Crystals of space group P4/nmm: selection by shear modulus

Among 10 crystals of space group P4/nmm, a crystal with a shear modulus of 91 GPa ± 3 GPa is sought. Candidates are calculated one by one with PET-MAD-S 1.6 in UPET.

Table: mean nearest-neighbour distance of the candidates, from earlier calculations.

```
candidate,mean nearest-neighbour distance (Å)
NaCdSi,2.87
CaMgBiF,2.66
ZrGa2Cu,2.66
NbSiC,1.94
SrSiN2,1.98
ZrPdPb2,2.95
PdIrGe,2.40
HfSiS,2.59
HfTiC2,2.18
CsZnBi,3.19
```

For crystals of space group P4/nmm, earlier results indicate that the shear modulus is mostly lower when the mean nearest-neighbour distance is larger. This is used to select candidates.

CsZnBi is taken first. Result: 10 GPa. The value is below the target. The next candidate, HfSiS, has a smaller mean nearest-neighbour distance (2.59 Å) and gives 90 GPa. This meets the target within the tolerance, and the search among the crystals ends here.